This section identifies which of 12 crystals of space group Pmn2_1 that contain oxygen reaches a band gap of 3.8 eV to within 0.2 eV. Each candidate is calculated in turn with r2SCAN in VASP. The geometries entering these calculations had been relaxed with PBE.

For each candidate, the mean atomic mass is available in advance, as listed below.

| candidate | mean atomic mass (u) |
|---|---|
| TaNbO5 | 51 |
| TiSnO4 | 38 |
| Li3PO4 | 14 |
| WSnO5 | 55 |
| CdSO4 | 35 |
| Li3BiO4 | 37 |
| HfWO4 | 71 |
| TaWO4 | 71 |
| Li3SbO4 | 26 |
| Li3AsO4 | 20 |
| Ca2SeSO6 | 29 |
| CsClO3 | 43 |

Earlier results for crystals of space group Pmn2_1 that contain oxygen show that those with a higher mean atomic mass mostly have a smaller band gap. This guides the choice of candidates.

As the first candidate, Li3AsO4 has a band gap of 4.8 eV.

To lower the result, we select Ca2SeSO6, with a higher mean atomic mass of 29 u. Its value is 4.6 eV.

This is above the target, so a crystal with a higher mean atomic mass is next: CdSO4, with 35 u. It gives 3.7 eV.

This crystal is therefore the one sought, found after three runs.